Which of 14 crystals with the half-Heusler structure has a band gap of 1.5 eV, within 0.1 eV? The band gap is calculated with LAK in VASP, one candidate at a time.

The table lists the formation energy of every candidate, taken from earlier calculations.

| candidate | formation energy (eV/atom) |
|---|---|
| TiPtGe | -0.961 |
| LiZnAs | -0.589 |
| HfAlAu | -0.512 |
| HfNiSn | -0.539 |
| TiNiSi | -0.681 |
| TiPtSi | -1.010 |
| LiMgN | -0.758 |
| TaRuSb | -0.482 |
| ZnAuAs | 0.075 |
| SrHF | -2.504 |
| TaRuBi | 0.013 |
| TaNiSi | -0.250 |
| MgAgN | 0.266 |
| TiAlAu | -0.418 |

Earlier results show a pattern for crystals with the half-Heusler structure. Those with a higher formation energy mostly have a smaller band gap, which guides the next pick.

The first candidate is ZnAuAs. Its band gap comes out at 0.0 eV.

To bring the value up, LiZnAs follows, whose formation energy of -0.589 eV/atom is lower. Result: 1.5 eV.

This is the crystal the search was for, and no further candidate is checked.